We're looking through 13 mercury-doped crystals for a substitution energy of 1.5 eV, with a tolerance of 0.2 eV. The substitution energy of each candidate is calculated with r2SCAN in VASP 6.6.1 as we go. From earlier calculations we already know the change in volume per atom of each candidate:

<table>
<tr><th>candidate</th><th>crystal structure</th><th>defect</th><th>change in volume (%)</th></tr>
<tr><td>InSb</td><td>zinc blende</td><td>Hg-doped, cell of 32 atoms</td><td>-0.583</td></tr>
<tr><td>Ga5InN6</td><td>P3m1</td><td>Hg-doped, cell of 36 atoms</td><td>2.108</td></tr>
<tr><td>TiAl2</td><td>I4_1/amd</td><td>Hg-doped, cell of 24 atoms</td><td>1.398</td></tr>
<tr><td>CdO</td><td>rock salt</td><td>Hg-doped, cell of 32 atoms</td><td>0.651</td></tr>
<tr><td>NaInSe2</td><td>R-3m</td><td>Hg-doped, cell of 28 atoms</td><td>0.317</td></tr>
<tr><td>AlSb</td><td>Pa-3</td><td>Hg-doped, cell of 32 atoms</td><td>0.411</td></tr>
<tr><td>Ag2O</td><td>CdI2 type</td><td>Hg-doped, cell of 27 atoms</td><td>1.020</td></tr>
<tr><td>Ti2NbAl9</td><td>C2/m</td><td>Hg-doped, cell of 24 atoms</td><td>1.943</td></tr>
<tr><td>AlB2</td><td>P6/mmm</td><td>Hg-doped, cell of 24 atoms</td><td>5.945</td></tr>
<tr><td>AlIn2N3</td><td>P3m1</td><td>Hg-doped, cell of 24 atoms</td><td>3.801</td></tr>
<tr><td>AlIn4Sb4As</td><td>R3m</td><td>Hg-doped, cell of 30 atoms</td><td>-0.488</td></tr>
<tr><td>Sr2InPd2</td><td>C2/c</td><td>Hg-doped, cell of 30 atoms</td><td>-0.328</td></tr>
<tr><td>Li2WSnO6</td><td>R3</td><td>Hg-doped, cell of 40 atoms</td><td>3.863</td></tr>
</table>

Going by earlier results for mercury-doped crystals, those whose change in volume per atom is larger mostly have a substitution energy that is higher. That steers the next pick.

1. The search opens with Hg-doped Ag2O, with a substitution energy of -0.4 eV.
2. This undershoots. The search turns to Hg-doped Ga5InN6, whose change in volume per atom is larger at 2.108 %. The result is 4.9 eV.
3. From a straight line through the last two results, we'd want a change in volume per atom around 1.410 %. That points to Hg-doped TiAl2 (1.398 %), with a result of 1.0 eV.
4. A straight line through the last two results puts the target at a change in volume per atom of about 1.489 %. Of the candidates left, Hg-doped Ti2NbAl9 is nearest, at 1.943 %, and gives 1.5 eV.

This is the crystal that meets 1.5 eV, and we stop.